**Search among films with (100) faces that contain palladium for a crystal with the wanted maximum atomic spin moment**

Runs with PBEsol in GPAW 26.7.0 are made on 13 films with (100) faces that contain palladium, one candidate at a time, to find one with a maximum atomic spin moment of 1.928 μB to within 0.080 μB. Values of density of states near the Fermi level already calculated for the candidates:

```
candidate      crystal structure                     film  DOS within 0.2 eV of the Fermi level (states/eV per atom)
CoPd(100)                      –   8 Å, Pd at the surface                                                       1.08
NiPd(100)                   C2/m                    8.5 Å                                                       1.61
FeNi2Pd(100)              I4/mmm                    7.3 Å                                                       1.08
FeCo2Pd2(100)               C2/m                   10.9 Å                                                       1.02
Ni3Pd2Pt(100)                  –  13 Å, Pt at the surface                                                       1.68
Ni3Pd(100)                  Pmmn                    8.3 Å                                                       1.94
Co3NiPd2(100)                  –   8 Å, Ni at the surface                                                       1.23
Ni2Pd(100)                  Immm                    3.9 Å                                                       1.75
VPd3(100)                 I4/mmm                    5.7 Å                                                       1.11
Co3Pd(100)                  Imm2                    6.4 Å                                                       1.25
NiPdPt3(100)                   –   8 Å, Ni at the surface                                                       1.75
Co3Pd2Ir(100)                  –   8 Å, Ir at the surface                                                       1.24
CoPdGe(100)               P4/nmm                    5.4 Å                                                       1.03
```

Previous results suggest that, for films with (100) faces that contain palladium, the maximum atomic spin moment is mostly smaller where the density of states near the Fermi level is higher. Candidates are picked with this in mind.

A first run on NiPdPt3(100) returns a maximum atomic spin moment of 0.797 μB. As the result is below the target, the next candidate should have a lower density of states near the Fermi level. Co3Pd(100), at 1.25 states/eV per atom, comes out at 1.974 μB. This is the crystal we were looking for, so the search stops here.